Biaxial strain in the (0001) plane as a handle on the in-plane stress of ScGaN2 (P3m1)

The task is to find the biaxial strain in the (0001) plane that brings the in-plane stress of ScGaN2 (P3m1) to -5.31 GPa, within 0.50 GPa, using r2SCAN in VASP. Our options for the calculation are -2, -1, +1 and +2 %. Any answer has to be one of these.

Starting with +2 %, the result is 4.39 GPa. Here is the reasoning. The value is too high, and more stretching needs more tensile stress. Following that, we pick +1 % and get 2.41 GPa.

If the change were linear, the target would be at about -2.9 %. Nearest to that is -2 %, and the run there gives -5.47 GPa. Close enough to -5.31 GPa, and the search ends after three runs.